At which biaxial strain in the (001) plane does the volume per atom of MnPt7 (Cmmm) come to 14.86 Å³, within 0.02 Å³? We determine this with PBEsol in VASP. The available settings are -1.5, -0.75, 0, +0.75 and +1.5 %, and no others.

Our first run uses -1.5 % and returns 14.61 Å³. The value so far is too low. Since stretching a crystal usually gives it more volume, the next run moves to 0 %, which gives 14.77 Å³. A straight line through the last two runs reaches the target at about +0.84 %. The nearest available setting is +0.75 %, and it gives 14.85 Å³. This is close enough to the target of 14.86 Å³, which ends the search after three runs.